# ZrGeO4 (I4_1/a) and the biaxial strain in the (001) plane needed for a target maximum zone-centre phonon frequency without LO shift

At which biaxial strain in the (001) plane does the maximum zone-centre phonon frequency without LO shift of ZrGeO4 (I4_1/a) reach 750.76 cm⁻¹, within 5.00 cm⁻¹? Calculations with PBEsol in the unnamed code answer this. Only the settings 0, +1.5, +3 and +4.5 % are available for calculation.

At 0 %, the calculation returns 765.73 cm⁻¹.

No setting lies past the first one, and that first run gives a value that is too high. The search therefore turns to the remaining side and tries +3 %, which produces 719.85 cm⁻¹.

A linear estimate places the target around +1.0 %. We take the nearest setting, +1.5 %, and obtain 742.25 cm⁻¹.

Neither 0 % nor +1.5 % hits the target within the tolerance, although these neighbouring settings bracket 750.76 cm⁻¹. The closest result belongs to +1.5 %, at 742.25 cm⁻¹. Drawing a straight line between the two gives an estimate of about +1.0 % for where the target lies.